### How the biaxial strain in the (11-20) plane sets the density of InSb (wurtzite)

This section asks which biaxial strain in the (11-20) plane gives InSb (wurtzite) a density of 5.64 g/cm³, within 0.01 g/cm³. Each run is a PBE+D3(BJ) calculation in VASP 6.6.1. The choice is restricted to the settings -1, -0.5, 0, +0.5 and +1 %, since runs are possible at these values only.

Our first run is at 0 % and gives 5.61 g/cm³.

It is well established that stretching a crystal usually lowers its density. With the current value too low, the sensible next choice is -0.5 %, and it yields 5.64 g/cm³.

This is close enough to the target of 5.64 g/cm³, within the tolerance, and the search ends after two runs.